Determination of the share of Al replaced by Pb at which Al2GaAsP2 (I-4m2) reaches a target lattice parameter a

This search determines the share of Al replaced by Pb that brings the lattice parameter a of Al2GaAsP2 (I-4m2) to 3.9465 Å, within 0.0040 Å. Calculations use PET-OMat-S and are performed in UPET 0.3.1. Runs are available only at the following settings: 0, 5.56, 10 and 25 %.

Run 1, at 25 %: 4.0287 Å. Run 1 was made at an extreme setting, and its result was too high. The search therefore continues on one side only, with 10 %. Result: 3.9756 Å. Assuming a linear dependence between the last two runs gives 1.8 %. The closest setting available, 0 %, yields 3.9470 Å. This is within the tolerance, and the search ends.